Sought: one of 10 crystals of four elements with an effective hole mass of 0.31 mₑ, within 0.06 mₑ. Candidates are calculated one at a time with vdW-DF-cx in SIESTA 5.4.2. Geometries come from a prior relaxation with PBE. Earlier calculations give the band gap for each candidate, as follows.

```
candidate,structure,band gap (eV)
ZrHfGeO6,P3m1,2.0
LaYAl2O6,P4/mmm,3.1
Sc2Al2InN5,Cm,1.6
LaSc2GaO6,R3,4.3
CsRbSn2Br6,P4/mmm,0.7
CaSc2ZrO6,R32,3.1
Ba2SrTi3O9,P4mm,1.8
Al7Sb3AsP3,P1,1.2
Mg2Zn2Te3Se,R3m,1.4
Y2Al2BN5,R3m,1.2
```

Among crystals of four elements, those with a larger band gap have mostly had a larger effective hole mass in earlier results, and the search uses this. The search starts with ZrHfGeO6, which gives 0.98 mₑ. Too high. Next is a crystal with a smaller band gap: Mg2Zn2Te3Se, at 1.4 eV. It gives 0.29 mₑ. The result is within the tolerance. This crystal is the one sought, found after two runs.